The aim was to find the strain along [100] under uniaxial stress at which the density of Ni4Pt3IrSi8 (Pm) reached 9.555 g/cm³, within 0.005 g/cm³. Each run was a PBEsol calculation in VASP. No runs were possible at settings other than -0.8, 0, +0.8 and +1.6 %.

At 0 %, the first result was 9.621 g/cm³. The last value was too high. The next setting, +0.8 %, was taken from the side indicated by the fact that stretching a crystal usually lowers its density, and the run gave 9.588 g/cm³. A straight line through the last two runs reached the target at about +1.60 %. The nearest available setting was +1.6 %, which gave 9.557 g/cm³. Since this lay within the tolerance, the search was complete.